At which biaxial strain in the (10-10) plane does the density of CoPtO2 (R-3m) reach 11.8 g/cm³, within 0.1 g/cm³? We answer this with r2SCAN calculations in the unnamed plane-wave code. The choice is restricted to the settings -1.5, 0, +1.5 and +3 %, since runs are possible at these values only.

Our first run is at +1.5 % and gives 11.4 g/cm³. It is well established that stretching a crystal usually lowers its density. With the current value too low, the sensible next choice is -1.5 %, and it yields 11.8 g/cm³. Since this lies within the tolerance, no further runs are needed.